Minimum direct gap of W3MoS8 (R3m) as a function of biaxial strain in the (0001) plane

The biaxial strain in the (0001) plane is sought at which W3MoS8 (R3m) has a minimum direct gap of 1.651 eV, with a tolerance of 0.009 eV. Calculations with LDA in SIESTA 5.4.2 decide the question. Only the settings -2.25, -1.5, -0.75 and 0 % can be computed.

A first calculation at -2.25 % returns 1.461 eV. An extreme setting was used first and gave a value below the target. The search is thus confined to the settings on the opposite side, of which -0.75 % is taken next. It yields 1.573 eV.

From the last two runs a linear estimate gives about +0.29 %, so the next run is at 0 %, the nearest setting to it. It returns 1.650 eV. The deviation from 1.651 eV is within the tolerance. The search is complete after three runs.

A complete record of the runs, in the order carried out, is given below.

| strain (%) | minimum direct gap (eV) |
|---|---|
| -2.25 | 1.461 |
| -0.75 | 1.573 |
| 0 | 1.650 |